At what biaxial strain in the (001) plane does the volume per atom of SrWO4 (I4_1/a) reach 14.01 Å³, within 0.04 Å³? Calculations with PBEsol in VASP 6.6.1 answer this. Calculations can be run at -4.5, -3, -1.5 and 0 % and at no other settings.

First run: 14.49 Å³ at 0 %. The last result was too high. The choice of the next setting follows from the fact that stretching a crystal usually gives it more volume. That setting is -1.5 %. It yields 14.24 Å³. By a straight line through the last two results, the target lies at about -2.9 %. -3 % is the nearest setting that can be used. It gives 14.01 Å³. That is within the allowed distance from 14.01 Å³. The search is complete.

The following table collects the runs discussed above, from first to last.

| strain (%) | volume per atom (Å³) |
|---|---|
| 0 | 14.49 |
| -1.5 | 14.24 |
| -3 | 14.01 |